## Pressure as a handle on the lattice parameter a of LiScAg2Cl6 (Fm-3m)

I looked for the pressure that brings the lattice parameter a of LiScAg2Cl6 (Fm-3m) to 9.477 Å, within 0.020 Å, using PBE in ABINIT 10.8.3. For reference, the setup only allows runs at 0, 1.5, 3, 4.5 and 6 GPa.

The first run, at 0 GPa, gives 9.851 Å.
As the value is too high and pressure usually shortens the lattice parameters, the search shifts to 3 GPa. That run gave 9.586 Å.
Drawing a straight line through the last two results puts the target at roughly 4.2 GPa. The closest available setting, 4.5 GPa, gives 9.481 Å.
That sits within the tolerance of the target, so no further runs are needed. Total: three runs.